A crystal with a longitudinal speed of sound of 5.868 km/s, within 0.200 km/s, was sought among 11 crystals of space group Fm-3m. The longitudinal speed of sound was calculated for one candidate after another with r2SCAN in VASP. Listed below is the volume per atom of each candidate, taken from earlier calculations.

| candidate | volume per atom (Å³) |
|---|---|
| BaSrNb2O6 | 13.5 |
| Ba2NbAlO6 | 12.7 |
| Ba2InOsO6 | 14.1 |
| Rb2PbCl6 | 30.1 |
| Ba2YBiO6 | 16.0 |
| Sr2LuFeO6 | 12.7 |
| K2PtCl6 | 26.0 |
| AlMo3 | 15.3 |
| Rh7W | 14.0 |
| Rb2WI6 | 40.9 |
| Ba2ZrTiO6 | 13.8 |

Among crystals of space group Fm-3m, earlier results indicate that the longitudinal speed of sound is mostly lower where the volume per atom is larger. This served as a guide in the search.

A value of 7.062 km/s was obtained for BaSrNb2O6, the first candidate.

Too high a result was obtained, and the next candidate, Ba2YBiO6, was picked for its larger volume per atom of 16.0 Å³. Its result is 5.737 km/s.

The tolerance is met, so this is the crystal that was being looked for.